A transverse speed of sound of 2.37 km/s, within 0.07 km/s, is the target. The 14 candidates are crystals that contain copper, and each is calculated individually with PET-OMAD-S in UPET.

The candidates and their known mean atomic masses are listed below.

```
candidate           mean atomic mass (u)
SrCuO2 (P4/mmm)                    45.79
KCu2Se2 (I4/mmm)                   64.83
NbCu3Te4 (I-42m)                   99.24
CuAgHgSiSe4 (I-4)                  89.50
Cu3SbTe4 (P-43m)                  102.85
ZrAlCu2 (Heusler)                  61.32
ZnCuAgSnTe4 (Ama2)                108.24
Ga2InCu3O6 (C2/m)                  45.07
AlCuW (Imma)                       91.46
Al2CoCu (Heusler)                  44.11
Cu3Pd (Cu3Au type)                 74.26
TiCoCuO4 (Imma)                    33.48
NiCu2 (Immm)                       61.93
AlCuTe2 (R-3m)                     86.43
```

Within crystals that contain copper, earlier results show a trend. Those whose mean atomic mass is higher mostly have a transverse speed of sound that is lower. This trend guides which candidate is taken next.

Beginning with ZnCuAgSnTe4, the calculated transverse speed of sound is 1.54 km/s.

A result that is too low calls for a lower mean atomic mass. The candidate Cu3Pd has 74.26 u. It yields 2.35 km/s.

The target was 2.37 km/s, and this result lies within the tolerance. This crystal is therefore the one that was sought.